We determine the pressure at which the volume per atom of W5Mo3 (P2) reaches 15.41 Å³ within 0.04 Å³, using r2SCAN calculations in VASP. Runs are available at 0, 4, 8, 12 and 16 GPa and at no intermediate values.

Starting from 0 GPa, the result is 15.87 Å³. The value so far is too high. Since pressure lowers the volume per atom, the next run uses 4 GPa and gives 15.67 Å³. Next comes 8 GPa, the setting closest to the linear estimate of about 9.2 GPa. It gives 15.48 Å³. Further along, at 16 GPa, the result is 15.13 Å³. The target lies between the results at 8 GPa and 16 GPa, so 12 GPa is tried next. It gives 15.30 Å³. Since neither 8 GPa nor 12 GPa gives a result within the tolerance, no setting is found, even though these neighbours bracket the target of 15.41 Å³. The closest is 8 GPa, at 15.48 Å³. By linear interpolation, the target corresponds to about 9.6 GPa.